Cd2TeSe (R-3m): determination of the biaxial strain in the (0001) plane that yields a target mean nearest-neighbour distance

It is to be determined at which biaxial strain in the (0001) plane the mean nearest-neighbour distance of Cd2TeSe (R-3m) reaches 2.873 Å, within 0.002 Å. This is answered by calculations with PBEsol in VASP 6.6.1. Calculations can be performed only at -2.4, -1.2, 0, +1.2 and +2.4 %.

Starting at 0 %, the first result is 2.878 Å. The next setting is −2.4 %, since the value so far is too high and stretching a crystal usually moves its atoms apart. The run with −2.4 % returns 2.855 Å. The runs at −2.4 % and 0 % lie on either side of the target, so an intermediate setting of −1.2 % is used. This gives 2.866 Å. The search is closed without a setting that meets the tolerance. For −1.2 % and 0 %, neighbouring settings, the results enclose the target of 2.873 Å, but both miss it by more than allowed. 0 % gives the closer result, 2.878 Å. From a linear fit through the two results, about −0.5 % is estimated for the target.